### On the choice of strain along [0001] under uniaxial stress that gives TaNbCN (P3m1) a desired Fermi velocity

Calculations with PBEsol in GPAW are used to determine the strain along [0001] under uniaxial stress at which TaNbCN (P3m1) attains a Fermi velocity of 3.894 ×10⁵ m/s, to within 0.010 ×10⁵ m/s. The search is confined to the settings -2.4, -1.2, 0, +1.2 and +2.4 %, since these are the only ones at which a run can be made.

The search opens with a run at 0 %, which gives 3.844 ×10⁵ m/s. As the result is too low and one run is not enough to tell the direction, we try -1.2 % next, which gives 3.889 ×10⁵ m/s. The result falls within the tolerance of the target, and the search is complete after two runs.